### Finding the pressure that gives MgSnO2 (P4mm) the wanted lattice parameter c

The goal is a lattice parameter c of 4.43 Å for MgSnO2 (P4mm), within 0.03 Å. We change the pressure and calculate the lattice parameter c with LDA, using VASP. The available settings are 0, 1, 2 and 4 GPa. No other values can be used.

The first run is at 4 GPa. It gives 4.16 Å. The current value is too low. Because pressure usually shortens the lattice parameters, the next setting is 2 GPa. This run gives 4.35 Å.

A straight line through the last two points crosses the target near 1.2 GPa. The closest setting we can run is 1 GPa. It gives 4.48 Å. Settings 1 GPa and 2 GPa sit next to each other. The target 4.43 Å falls between their results. Neither is close enough. The nearer one is 1 GPa, with 4.48 Å. Drawing a line between them, we reach the target at about 1.4 GPa.